We set out to find which pressure gives BP (zinc blende) a minimum direct gap of 3.493 eV, within 0.009 eV, by calculating with PBE in Quantum ESPRESSO. Only certain settings are open to the calculations here, namely 0, 5, 10 and 20 GPa.

The first run, at 0 GPa, gives 3.401 eV.

The search began at an extreme setting, and the result came out too low. That leaves settings on one side only. Trying 5 GPa next gives 3.446 eV.

On a straight line through the last two points, the target falls at about 10.2 GPa. The closest setting we can use is 10 GPa, and it yields 3.490 eV.

The run at 10 GPa, with 3.490 eV, meets the target, so we can stop after three runs.